# Screening crystals that contain aluminium by band gap

For 16 crystals that contain aluminium, WC calculations in PySCF determine the band gap one crystal at a time until one matches 1.16 eV within 0.20 eV. A prior relaxation with PBE provides the crystal structures for these calculations.

The table below lists the mean atomic mass of each candidate, which is already known.

```
candidate     structure  mean atomic mass (u)
AlIn3P4            Pmm2                 61.92
Al2GaInO6            R3                 33.45
ScAl2InN4            Pm                 33.72
Al6GaBN8          P-42m                 22.16
AlInSbP            P3m1                 73.63
AlBP2             P-4m2                 24.93
AlCuTe2            R-3m                 86.43
Al3PtIr            P3m1                 93.65
AlGaCu2O4         P-3m1                 35.97
Al4SbAsP2          Pmm2                 45.82
AlBN2              P3m1                 16.45
ScAl2GaO6            R3                 26.46
Al2O3              R-3c                 20.39
Al6GaBP8          P-42m                 30.64
ErAl2       cubic Laves                 73.74
AlIn3Sb2P2         Pmm2                 84.61
```

In earlier results, crystals that contain aluminium whose mean atomic mass is higher mostly show a band gap that is smaller. The choice of candidates relies on this.

1. We start with Al2O3, whose band gap comes out as 5.70 eV.
2. Too high, so we choose AlIn3Sb2P2, whose mean atomic mass is higher at 84.61 u. Its result is 0.00 eV.
3. From a straight line through the last two points, the target lies at a mean atomic mass near 71.54 u. The nearest remaining crystal, AlInSbP at 73.63 u, returns 0.00 eV.
4. Too low, so we choose AlIn3P4, whose mean atomic mass is lower at 61.92 u. Its result is 0.84 eV.
5. That is too low, so the next candidate has a lower mean atomic mass: Al4SbAsP2, at 45.82 u. It gives 0.46 eV.
6. The result for Al4SbAsP2 moves away from the target, against the rule of thumb, so the mean atomic mass is not all that counts. Since the value is too low, we move to a lower mean atomic mass and calculate AlGaCu2O4 (35.97 u), which yields 1.05 eV.

That matches the target of 1.16 eV within the tolerance, and the search ends after six runs.